### How the biaxial strain in the (0001) plane sets the density of Cd2PI (P3m1)

The question here is at which biaxial strain in the (0001) plane the density of Cd2PI (P3m1) comes to 5.16 g/cm³, to within 0.01 g/cm³. Calculations with rev-vdW-DF2 in VASP 6.6.1 are used to find it. Keep in mind that runs are possible at -2.4, -1.6, -0.8 and 0 % and at no other settings.

The first run, at 0 %, gives 4.98 g/cm³. We know that stretching a crystal usually lowers its density. With the current value too low, this points to -0.8 % as the next setting, and the run there gives 5.04 g/cm³. By a linear estimate through the last two runs, the target lies near -2.40 %. The run at -2.4 %, the nearest available setting, gives 5.16 g/cm³. Since this falls within the tolerance, the search ends after three runs.